Which biaxial strain in the (0001) plane gives In5AsP4 (R3m) an in-plane stress of −4.11 GPa, within 0.40 GPa? We answer this with PBE calculations in VASP 6.6.1. Here the calculation accepts only a few settings, namely -3, -1.5, +1.5 and +3 %.

We begin at +3 %, which gives 3.28 GPa. The value so far is too high. Since more stretching needs more tensile stress, we move to +1.5 %, which gives 1.74 GPa. We fit a straight line to the last two runs and read off about −4.2 %. The run at −3 %, nearest to that, gives −4.08 GPa. This result meets the target within the tolerance, and the search ends.